The question is at which pressure the mean nearest-neighbour distance of TiAlIrRu (P4mm) reaches 2.5762 Å, within 0.0020 Å. I approached it with PET-OMat-S+D3(BJ) calculations in UPET. Calculations can only be run at the following settings: 0, 3, 6 and 9 GPa.

At 0 GPa, the calculation gives 2.5972 Å. Because pressure usually brings the atoms closer together, and the current value is too high, the appropriate next step is 3 GPa. The run there gives 2.5862 Å. Drawing a straight line through the two most recent points puts the target near 5.7 GPa, so the next run is at 6 GPa, the closest setting available, and it yields 2.5759 Å. With the result inside the tolerance, the search stops at this point.